We search 10 crystals that contain sulfur for a minimum direct gap of 1.66 eV, within 0.05 eV. Each candidate is calculated in turn with RPBE in GPAW 26.7.0. The geometries come from an earlier relaxation with PBEsol. For all candidates, the mean atomic mass is known in advance. It is given below.

```
candidate,structure,mean atomic mass (u)
RuSbS,P2_1/c,84.96
Zn4TeS3,P3m1,60.66
Lu2ZnS4,spinel,77.65
GePbSeS,Pmn2_1,97.72
LiSbS2,R-3m,48.21
In2Au2S3O3,C2,76.78
ZnCdSi2S6,R3,42.63
Mg2Pb4TeSe4S,Amm2,112.75
Mg2TeS,P3m1,52.07
Zn6TeSe3S2,C2,68.41
```

Among crystals that contain sulfur, earlier results link a higher mean atomic mass to a smaller minimum direct gap in most cases. This guides the search.

For Zn4TeS3, the first candidate, the minimum direct gap is 0.47 eV. Too low. The next candidate should have a lower mean atomic mass. ZnCdSi2S6, at 42.63 u, gives 1.68 eV. This crystal meets the target of 1.66 eV. No more candidates need testing.